## Screening crystals of space group Cmmm by their bulk modulus

Here we search 10 crystals of space group Cmmm for one with a bulk modulus of 287 GPa, accepting a deviation of 7 GPa. The calculations, made one candidate at a time, use MACE-MPA-0 in MACE.

For each candidate, the volume per atom is known from earlier calculations and is shown below.

| candidate | volume per atom (Å³) |
|---|---|
| TaNb2C3 | 11.3 |
| Ni3PdSi8 | 14.3 |
| Hf3TiGe4 | 19.1 |
| TaSO | 15.5 |
| Ti2TaCrC4 | 9.9 |
| MgZnO2 | 12.8 |
| Co2NiPd | 12.2 |
| TiNb3O8 | 11.9 |
| Co2Ni5Pt | 11.6 |
| SnSiO4 | 10.2 |

Among crystals of space group Cmmm, a larger volume per atom has mostly gone together with a lower bulk modulus in earlier results. This helps us decide which candidate to try next.

We begin with Hf3TiGe4. Its bulk modulus comes out as 100 GPa. Because this is too low, the next run is for MgZnO2, a crystal with a smaller volume per atom (12.8 Å³). It yields 104 GPa. The result lies below the target. We therefore turn to SnSiO4, which has a smaller volume per atom of 10.2 Å³, and obtain 227 GPa. This is too low, so we next choose a crystal with a smaller volume per atom: Ti2TaCrC4, whose volume per atom is 9.9 Å³. It gives 288 GPa. This crystal meets the target within the tolerance, which concludes the search.